Task: find the biaxial strain in the (001) plane at which the minimum direct gap of Ga3In2As5 (Imm2) reaches 0.58 eV, within 0.02 eV. We answer this with HSE06 calculations in VASP. The structures used here come from an earlier relaxation with r2SCAN, which is another method. Only the settings 0, +1, +2 and +3 % can be used for the runs.

First we calculate at 0 %. This gives 0.80 eV. The first setting was at the edge of the range. Its result is too high. The remaining settings all lie on one side of it. Next comes +2 %, which gives 0.58 eV. This is within the tolerance, so the search ends.